## GeSnTe2 (single layer): setting the effective hole mass by biaxial strain in its plane

We look for the biaxial strain in its plane that gives GeSnTe2 (single layer) an effective hole mass of 0.159 mₑ, to within 0.008 mₑ. Each run is a PBEsol calculation in GPAW 26.7.0. Only a limited set of settings is available. It consists of 0, +1, +2 and +4 %.

The first run, at 0 %, gives 0.088 mₑ.
The first run used the setting at one end of the range. Its result was too low. Only settings on one side remain, so +2 % comes next. It gives 0.159 mₑ.
This is within the tolerance. The search ends.